This work finds, by PBEsol calculations with Quantum ESPRESSO 7.5, the strain along [001] under uniaxial stress for which the mean nearest-neighbour distance of ScAlB2N4 (Pm) equals 1.646 Å to within 0.001 Å. We considered exclusively the values -3, -2, -1 and 0 %.

Initially, at 0 %, the value is 1.652 Å. At this stage the result is too high. It is known that stretching a crystal usually moves its atoms apart. The search therefore moves to -2 %, which yields 1.640 Å. Linear estimation from the last two points suggests about -1.0 %, so -1 % is run next, yielding 1.646 Å. This value is within the tolerance, and the search stops here after three runs.

Below, the runs appear in the order in which they were made.

| strain (%) | mean nearest-neighbour distance (Å) |
|---|---|
| 0 | 1.652 |
| -2 | 1.640 |
| -1 | 1.646 |